The question is which pressure brings the change in volume per atom of Ti (hcp) to -3.115 %, within 0.400 %. It is answered with MEAM in LAMMPS. The data set covers 4, 8, 12 and 16 GPa and no other settings.

We start at 16 GPa. This gives -10.893 %. The first result, from an end setting, was too low. Settings on one side are all that is left. We try 12 GPa next. The result is -8.688 %. A linear estimate places the target at about 1.9 GPa. So the next run is at 4 GPa, which gives -3.345 %. That is within the tolerance. In total the search took three runs.